At which biaxial strain in the (0001) plane does the Fermi velocity of NiRuBi2 (P-3m1) reach 5.08 ×10⁵ m/s, to within 0.02 ×10⁵ m/s? Calculations with PBE in GPAW 26.7.0 can answer that. The calculations can only be run at a fixed set of settings: -0.8, 0, +0.8 and +1.6 %.

The first run, at 0 %, gives 4.99 ×10⁵ m/s. Too low, then. To learn which way the value moves, a second calculation at +1.6 % follows, and it yields 4.71 ×10⁵ m/s. A straight line through the last two runs reaches the target at about -0.51 %. The nearest available setting is -0.8 %, which gives 5.08 ×10⁵ m/s. This lands close enough to the target of 5.08 ×10⁵ m/s, and the search stops there.